We want to find the biaxial strain in the (001) plane at which YNi2B2C (I4/mmm) has a mean nearest-neighbour distance of 1.8504 Å, give or take 0.0007 Å. To get there, we run r2SCAN in the unnamed code. The runs are limited to -3, -2, -1 and 0 %, with nothing in between.

Starting at 0 %, we get 1.8544 Å. We know that stretching a crystal usually moves its atoms apart. With the current value too high, the sensible next step is −2 %, and that gives 1.8449 Å. From a straight line through the last two runs, the target should be around −0.8 %. We run at −1 %, the nearest available setting, and get 1.8501 Å. So we're within the tolerance, and that ends the search.